Among 14 crystals of space group Cm, we looked for a crystal with a minimum direct gap of 4.161 eV, within 0.100 eV. Each candidate was calculated separately with RPBE in SIESTA 5.4.2. The crystal structures had been relaxed beforehand with PBE.

The table below gives the mean atomic mass of every candidate, which was known beforehand.

```
candidate     mean atomic mass (u)
Si3Ge2                       45.90
Al2Ga2InSb5                  91.70
Na3Tl2Ag3Se4                 93.10
YSc4Al2InN8                  34.35
LaTa2AlS8                    65.36
YAl2Ga4InN8                  40.54
ZnBe5O6                      17.20
Si3Ge                        39.22
Si7Ge3                       41.45
NbVO5                        31.98
Y2SiGeO7                     35.50
Al2B2PN3                     18.57
Zr2HfTiO8                    44.73
Sc2TiSiO7                    25.26
```

Among crystals of space group Cm, earlier results indicated that the minimum direct gap was mostly smaller where the mean atomic mass was higher. The search was guided by this. The first candidate was NbVO5, whose minimum direct gap came out at 2.016 eV. Because the last result was too low, ZnBe5O6, with a lower mean atomic mass of 17.20 u, was calculated next and gave 4.212 eV. This crystal met the requirement, and no further candidates were checked.